This search looks for a crystal with a maximum gap near the Fermi level of 3.70 eV, within 0.10 eV, among 9 point defects in crystals that contain bromine. Each candidate is calculated separately with r2SCAN+D3(BJ) as implemented in VASP 6.6.1.

For each candidate, the distance to the site's neighbours from earlier calculations is given in the following table.

```
candidate  crystal structure                      defect  mean distance to neighbours (Å)
H6C6Br3N              P2_1/m   I-doped, cell of 32 atoms                            2.100
SbBr3                    R-3  Sn-doped, cell of 32 atoms                            2.811
Bi2BrClO2               P4mm  Pb-doped, cell of 24 atoms                            2.387
BeBr2                   Ibam                      25% Se                            2.193
InBrO                   Pmmn                       25% S                            2.577
BiSBr                   Pnma  Hf-doped, cell of 24 atoms                            2.652
NbBr4                   C2/m                    12.5% Te                            2.668
BiBr3                   C2/m  Si-doped, cell of 32 atoms                            2.574
BrF3                  Cmc2_1                    12.5% Te                            1.863
```

Within point defects in crystals that contain bromine, earlier results associate a larger distance to the site's neighbours mostly with a smaller maximum gap near the Fermi level, which guides the choice.

The first candidate is Pb-doped Bi2BrClO2, with a calculated maximum gap near the Fermi level of 2.22 eV. With the value too low, the next choice is I-doped H6C6Br3N, whose distance to the site's neighbours of 2.100 Å is smaller. The calculation gives 3.71 eV. With this result the target of 3.70 eV is met within the tolerance, and the search among the crystals ends here.